**How the lattice parameter a of Ga2Ge2Se5 (P-3m1) responds to pressure**

The target is a lattice parameter a of 3.777 Å for Ga2Ge2Se5 (P-3m1), with a tolerance of 0.004 Å. The setting varied is the pressure. Each run uses rev-vdW-DF2 in VASP 6.6.1. Only the settings 0, 2, 4 and 6 GPa were available for the runs.

The first run, at 2 GPa, gives 3.805 Å. The value obtained so far is too high. Since pressure usually shortens the lattice parameters, the search moves to 4 GPa. This run gives 3.776 Å. The result is within the tolerance. No further runs are needed.